# A screen of indium-doped crystals that contain phosphorus for a chosen change in volume per atom

This search covered 11 indium-doped crystals that contain phosphorus and sought a change in volume per atom of 1.73 %, within 0.08 %. Each candidate was calculated individually with PBE using VASP. Earlier calculations had provided the distance to the site's neighbours for every candidate, as summarised in the following table.

```
candidate   crystal structure                                                              defect  mean distance to neighbours (Å)
AlGa3AsP3                Amm2                                          In-doped, cell of 32 atoms                           2.5554
Al3GaAs3P                 R3m                                          In-doped, cell of 32 atoms                           2.5778
KZnP                 P6_3/mmc  In-doped, −1% biaxial strain in the (0001) plane, cell of 24 atoms                           2.4725
Ga2BP3                     Pm                                          In-doped, cell of 24 atoms                           2.4484
Mg2CdAsP                 P3m1                                          In-doped, cell of 30 atoms                           2.6918
Al2GaP3                    Cm                                          In-doped, cell of 24 atoms                           2.5294
LiHgP                     R3m   In-doped, +3% biaxial strain in the (111) plane, cell of 24 atoms                           2.6672
Al4AsP3                   R3m                                          In-doped, cell of 32 atoms                           2.5357
CdSnP2                    R3m                                          In-doped, cell of 28 atoms                           2.6285
GaP               zinc blende                                          In-doped, cell of 32 atoms                           2.5305
Zn2HgSn3P6              P-4m2                                          In-doped, cell of 24 atoms                           2.5664
```

Among indium-doped crystals that contain phosphorus, a larger distance to the site's neighbours had mostly gone with a smaller change in volume per atom in earlier results, and this was used to select the next candidate. We began with In-doped CdSnP2, which gave −0.48 %. The result fell short of the target, so a candidate with a smaller distance to the site's neighbours was calculated next. For In-doped Ga2BP3, with 2.4484 Å, the result was 2.44 %. From a straight line through the two latest results, the target was expected near a distance to the site's neighbours of 2.4922 Å. We therefore calculated In-doped KZnP, with 2.4725 Å, and obtained 1.78 %. The result met the target of 1.73 % within the tolerance, and this crystal was taken as the one sought.